**On the density of crystals of space group R3m and the search for a target value**

We search 11 crystals of space group R3m for a density of 5.4 g/cm³, allowing a tolerance of 0.1 g/cm³. Each candidate is treated individually with VASP at the PBE level.

For every candidate, the mean atomic mass is available beforehand and is summarized in the table.

\begin{tabular}{lr}
\hline
candidate & mean atomic mass (u) \\
\hline
Sb5As3 & 104.20 \\
TiV3O6 & 29.67 \\
ZnCd3TeSe3 & 95.89 \\
Mg2Zn2SnO5 & 37.81 \\
Ga4P3N & 48.23 \\
CrNiTe2 & 91.47 \\
KGdTeSe & 100.73 \\
FeAgSO & 52.94 \\
Al5SbAs2P2 & 46.85 \\
Li4CuAgSb2 & 55.34 \\
LiCuHBr & 37.85 \\
\hline
\end{tabular}

Among crystals of space group R3m, previous calculations indicate that a higher mean atomic mass generally accompanies a higher density, and the selection is made accordingly.

The initial candidate, CrNiTe2, returns a density of 5.8 g/cm³. The value lies above the target. The next candidate, Li4CuAgSb2, has a lower mean atomic mass of 55.34 u and gives 5.4 g/cm³. This crystal is therefore the one sought, and the search ends after two runs.